Control of the ionisation energy of GaP (zinc blende) by thickness of a film with (110) faces

Calculations with MS2 in GPAW were used to find the thickness of a film with (110) faces at which GaP (zinc blende) has an ionisation energy of 5.63 eV, within 0.01 eV. The crystal structures had been relaxed beforehand with a different method, PBEsol. The calculations are limited to 3.8, 7.7, 11.5 and 15.4 Å.

The initial run at 15.4 Å resulted in 5.57 eV.

The search began at an extreme setting. That run gave a value below the target. All remaining candidates therefore lie on one side. The next run, at 7.7 Å, gives 5.63 eV.

This meets the tolerance. In total, the search required two runs.